We are given 10 crystals of space group Pmmm that contain platinum. We look for one whose density of states near the Fermi level equals 0.23 states/eV per atom to within 0.03 states/eV per atom. Each candidate is calculated separately with PBEsol in VASP. All crystal structures had been optimized with PBE before the calculations. We already have the mean atomic mass for each crystal. It is shown in the table.

```
candidate   mean atomic mass (u)
CoPdPtRu                   115.4
MnFeCo5Pt                   75.1
Al4NiCu2Pt                  61.1
MnFePd5Pt                  104.7
MnFeNi5Pt                   74.9
MnFeNiPt                    91.1
FeCoNiPt                    92.1
TiAlCoPt                    82.2
CoNiPt2                    126.9
Ni2PdPt                    104.7
```

Earlier results for crystals of space group Pmmm that contain platinum show a trend. Those with a higher mean atomic mass mostly have a higher density of states near the Fermi level. We use this to guide the choice.

Step 1: calculate CoPdPtRu. The result is 1.53 states/eV per atom. The result exceeds the target. The next candidate should have a lower mean atomic mass. We take Al4NiCu2Pt, whose mean atomic mass is 61.1 u, and obtain 0.24 states/eV per atom. The result agrees with the target 0.23 states/eV per atom within the tolerance. The search ends with this crystal after two runs.